We want the ionisation energy of InTe (single layer) to come to 5.65 eV, within 0.01 eV, by changing the biaxial strain in its plane. Calculations with HSE03 in VASP show when it does. The structures themselves were relaxed with PBE, not with the method used for the values. The choice is limited to -1, 0, +1 and +2 %, the only settings at which runs can be made.

At 0 %, the first result is 5.73 eV. This is above the target, but one point does not give a direction. A second run at +1 % gives 5.68 eV.

From the last two runs, a linear estimate puts the target at about +1.6 %. At +2 %, the nearest available setting, the result is 5.65 eV. That is close enough to 5.65 eV, so we stop.